# Solving for strain along [0001] under uniaxial stress: the transverse strain of In2SbP (R3m)

Which strain along [0001] under uniaxial stress yields a transverse strain of -0.36 % (within 0.03 %) for In2SbP (R3m)? We answer with r2SCAN calculations in VASP. The set of possible settings consists of -1.5, -0.75, +0.75 and +1.5 % and nothing in between.

The first run, at -1.5 %, gives 0.34 %. We know that a crystal that is stretched in one direction usually shrinks across it. With the current value too high, this points to -0.75 %, which yields 0.16 %. The linear estimate from the last two runs points to about +1.42 %. We run at +1.5 %, the closest available setting, and obtain -0.36 %. We accept this result, since it falls within the tolerance around the target -0.36 %. The search ends after three runs.